Finding the biaxial strain in the (0001) plane that gives Ni6Cu2PdSn3 (P-3m1) the wanted density

The task is to find the biaxial strain in the (0001) plane at which the density of Ni6Cu2PdSn3 (P-3m1) reaches 10.346 g/cm³, within 0.030 g/cm³. We answer this with r2SCAN+rVV10 calculations in the unnamed code. Runs can only be done at the following settings: -4.5, -3, -1.5 and 0 %.

We start at 0 % and get 9.971 g/cm³.

A value that is too low has to be corrected, and because stretching a crystal usually lowers its density, the correction means going to -3 %. That run gives 10.332 g/cm³.

That is close enough to 10.346 g/cm³, and the search ends after two runs.